Calculations with PBE+D3(BJ) in SIESTA were used to find at which biaxial strain in the (001) plane the volume per atom of GaP (zinc blende) came to 21.1 Å³, within 0.1 Å³. No runs were possible at settings other than -2.4, -1.2, 0, +1.2 and +2.4 %.

At -2.4 %, the first result was 20.0 Å³. The value so far was too low. Since stretching a crystal usually gives it more volume, the next run used -1.2 %, which gave 20.3 Å³.

A linear estimate from the last two runs put the target at about +2.0 %, so the next run was at +2.4 %, the closest setting available. It gave 21.1 Å³. Since this lay within the tolerance, the search was complete.